# The strain along [1-100] under uniaxial stress that gives AlIn5AsP5 (P3m1) a chosen band gap

For AlIn5AsP5 (P3m1), the aim is to locate the strain along [1-100] under uniaxial stress at which the band gap equals 0.89 eV within 0.01 eV. The runs below were done with r2SCAN in the unnamed code. Calculations for this entry are available only at 0, +0.8, +1.6 and +2.4 %.

The opening run is made at 0 % and comes out at 0.94 eV.

Too high at the extreme setting, so the next run moves inward. At +0.8 % the result is 0.89 eV. With this the result falls inside the tolerance, so no further runs are needed.